## Which of the crystals of space group Pm has the minimum direct gap we need

My goal was to find, among 12 crystals of space group Pm, one whose minimum direct gap comes to 1.6 eV within 0.1 eV. I ran PBE+D3(BJ) calculations in VASP for one candidate at a time. From earlier calculations, the volume per atom of each candidate is already known:

| candidate | volume per atom (Å³) |
|---|---|
| HfSeS | 22.9 |
| Cd3HgSe4 | 28.9 |
| Bi2SeS2 | 26.4 |
| Mo4TeSeS6 | 18.4 |
| WMo3Se2S6 | 17.9 |
| ZrHfSe3S | 23.7 |
| Sn2Se3S | 24.8 |
| ZnSn5O6 | 17.5 |
| W3MoSe3S5 | 18.3 |
| Cd3HgS4 | 25.4 |
| Cd3HgTe4 | 34.8 |
| Sb2As2Te5Se | 28.4 |

For crystals of space group Pm, previous results suggest that a larger volume per atom tends to mean a smaller minimum direct gap, and I picked candidates accordingly.

First up was Sb2As2Te5Se, at 0.3 eV. As the last result was too low, the search moved to a smaller volume per atom and took ZnSn5O6 (17.5 Å³), giving 1.7 eV. That makes this the crystal I was after, matching 1.6 eV closely enough.